In this example we wanted to know at which biaxial strain in the (11-20) plane the density of Zn2Cd3Se5 (R3m) reached 5.502 g/cm³, within 0.006 g/cm³. We answered this with PBEsol calculations in VASP. We restricted ourselves to 0, +0.5, +1 and +1.5 %, because no calculations could be carried out at any other setting.

At 0 %, the first calculation gave 5.546 g/cm³.

At this point the value was too high. We knew that stretching a crystal usually lowers its density, so we chose +0.5 % as the next setting, on the side that this pointed to. It gave 5.517 g/cm³.

The last step went the right way but not far enough. We moved further, to +1 %, and got 5.488 g/cm³.

Neither +0.5 % nor +1 % gave a result within the tolerance, although the target of 5.502 g/cm³ fell between them, and no setting lay between these two. The best we could do was +1 %, at 5.488 g/cm³. Drawing a straight line between the two results, we estimated that the target would be reached at about +0.76 %.